Finding the strain along [001] under uniaxial stress that gives TaNb3Bi2As2 (Pmm2) a target density

Using VASP at the PBEsol level, we search for the strain along [001] under uniaxial stress that brings the density of TaNb3Bi2As2 (Pmm2) to 10.65 g/cm³ within 0.01 g/cm³. We considered exclusively the values 0, +1.5, +3 and +4.5 %.

The first run, at 0 %, gives 10.77 g/cm³. Because stretching a crystal usually lowers its density, a result that is too high points to +1.5 % as the next setting. This run gives 10.71 g/cm³. Following a straight line through the latest pair of runs points to roughly +3.0 %. The calculation at +3 % returns 10.65 g/cm³. This lies within the tolerance of the target, so the search ends after three runs.

The table below collects every run reported here, ordered as carried out.

```
strain (%)  density (g/cm³)
0                     10.77
1.5                   10.71
3                     10.65
```